## Finding the biaxial strain in the (100) plane that gives CoNiPtSi3 (Pmm2) a target in-plane stress

Using VASP at the PBEsol level, we searched for the biaxial strain in the (100) plane giving CoNiPtSi3 (Pmm2) an in-plane stress of 0.51 GPa, within 0.09 GPa. Calculations can only be run at the following settings: -1, -0.5, +0.5 and +1 %.

The first run, at -0.5 %, gives -0.47 GPa. Because more stretching needs more tensile stress, a result that is too low calls for a move towards +0.5 %. That run gives 0.45 GPa. That is within the tolerance of the target, so the search stops here.